For Ti4TaAlGa4 (C2/m), we search for the strain along [001] under uniaxial stress that gives a uniaxial stress of 1.202 GPa within 0.100 GPa. The calculations use SevenNet-l3i5 in SevenNet. The available settings are -2, -1, +1 and +2 %, and no others.

At -1 %, the first run yields -0.646 GPa. The current result is too low. It is known that more stretching needs more tensile stress. The search accordingly steps to +1 %, where the value becomes 0.648 GPa. A linear estimate from the last two runs places the target near +1.9 %. We run at +2 %, the closest setting available, and obtain 1.207 GPa. This is close enough to the target of 1.202 GPa, which ends the search after three runs.